# Density of Si (diamond) as a function of biaxial strain in the (111) plane

The target is a density of 2.385 g/cm³ ± 0.008 g/cm³ for Si (diamond). The required biaxial strain in the (111) plane is found from PBEsol runs in Quantum ESPRESSO 7.5. Calculations are available only at -1.5, 0, +1.5 and +3 %.

We begin at 0 % and obtain 2.328 g/cm³.

Because stretching a crystal usually lowers its density, a value that is too low points to -1.5 %. It gives 2.382 g/cm³.

With this result within tolerance, the search for 2.385 g/cm³ ends.